We want the biaxial strain in the (001) plane at which Ba2SrTi3O9 (Cm) has a mean nearest-neighbour distance of 2.0527 Å, give or take 0.0007 Å. The runs below use MACE-MPA-0+D3(BJ) in MACE. For this one, runs can be done at -1, -0.5, 0, +0.5 and +1 % and nowhere in between.

At 0 % the result is 2.0598 Å. Too high, but a single run doesn't show the trend. A second run at +1 % gives 2.0523 Å.

That meets the target within the tolerance, and the search ends here. Between the runs, 2.0527 Å itself would be hit at around +0.947 %.